**Matching a target lattice parameter a within a set of crystals of space group P3m1 that contain arsenic**

We have 8 crystals of space group P3m1 that contain arsenic. We want one whose lattice parameter a is 3.5178 Å, give or take 0.0300 Å. The lattice parameter a comes from MACE-MPA-0 calculations in MACE, one crystal after another.

The table below gives the mean atomic mass of all candidates. These values are known beforehand.

| candidate | mean atomic mass (u) |
|---|---|
| GaIn5As5P | 87.5 |
| B3SbAs2 | 50.7 |
| AlInBAs3 | 62.9 |
| Ga2InAsN2 | 59.5 |
| ZnGeAsP | 61.0 |
| YGaAs2 | 77.1 |
| Ga2AsN | 57.1 |
| Al2Ga6SbAs7 | 69.9 |

In crystals of space group P3m1 that contain arsenic, mean atomic mass and lattice parameter a mostly rise together: a higher mean atomic mass goes with a larger lattice parameter a. Earlier results show this, and we use it here.

The search begins with YGaAs2, which gives 4.2526 Å.

Above the target. Next candidate: B3SbAs2, with a lower mean atomic mass of 50.7 u. Result: 3.5103 Å.

So the search ends with this crystal, close enough to 3.5178 Å.